Target: density of Au (fcc) equal to 19.86 g/cm³ within 0.05 g/cm³, varying pressure. Method PBEsol, code VASP. Only 0, 2.5, 5 and 7.5 GPa can be run, and nothing in between.

A first run at 0 GPa yields 19.24 g/cm³.
Current result: too low. Pressure raises the density, so the correction points one way, and 2.5 GPa is the next run. It gives 19.50 g/cm³.
Fitting a line through the last two results puts the target near 6.0 GPa. I ran the nearest setting, 5 GPa: 19.75 g/cm³.
That step went the right way but not far enough, so next is 7.5 GPa: 19.98 g/cm³.
Result: no match. The neighbouring settings 5 GPa and 7.5 GPa straddle 19.86 g/cm³, and neither is within the tolerance. 5 GPa is nearest, at 19.75 g/cm³, and a linear estimate between them places the target at about 6.2 GPa.